The aim is to find the biaxial strain in the (001) plane at which ZrRu (CsCl type) reaches a strain normal to the plane of 1.455 %, to within 0.100 %. We use PET-MAD-S 1.6 calculations, run in UPET. We can only run the calculation at -3, -1.5, +1.5 and +3 %.

To begin with, we calculate at −1.5 % and get 0.773 %. The value so far is too low. Since a crystal that is stretched in a plane usually gets thinner across it, the next setting to try is −3 %, which gave 1.524 %. That is inside the tolerance for a target of 1.455 %, so we stop after two runs.